Al2SbAs (P3m1): finding the biaxial strain in the (0001) plane that gives a chosen band gap

The task is to find the biaxial strain in the (0001) plane that gives Al2SbAs (P3m1) a band gap of 0.39 eV, to within 0.01 eV. The band gap is calculated with PBE in Quantum ESPRESSO 7.5. A separate relaxation with PBEsol supplied the crystal structures. Calculations can be run only at the settings -2, -1, 0, +1 and +2 %.

The search starts at 0 %, where the value is 0.33 eV.

The value falls short of the target. To learn the direction, we try -2 %, which gives 0.44 eV.

By a linear estimate, the target lies at about -1.1 %. The closest setting we can use is -1 %, which gives 0.39 eV.

The tolerance is satisfied. The search therefore ends.